The goal is a crystal with a lattice parameter a of 5.864 Å, within 0.020 Å, from a pool of 10 crystals of space group P-43m that contain selenium. Calculations with PET-OMat-S+D3(BJ), run in UPET, check the candidates one by one.

The mean atomic masses of all candidates are known from the start:

```
candidate,mean atomic mass (u)
Hg4Se3S,133.9
Zn4TeSe3,78.3
Mg3HgSe4,73.7
Mg3PbSe4,74.5
BeCd3Se4,82.8
Zn4Se3S,66.3
Be3CdSe4,56.9
Hg4TeSe3,145.9
Cd4SeS3,78.1
Mg4Se3S,45.8
```

The search is guided by earlier results for crystals of space group P-43m that contain selenium, in which a higher mean atomic mass usually came with a larger lattice parameter a.

For Be3CdSe4, the first candidate, the result is 5.378 Å.

Since the result is too low, the search turns to Hg4Se3S, whose mean atomic mass is higher at 133.9 u. Its result is 6.116 Å.

The value is above the target, so the next choice is BeCd3Se4, with a lower mean atomic mass of 82.8 u, and it gives 5.859 Å.

The value lies within the tolerance, which makes this crystal the answer to the search.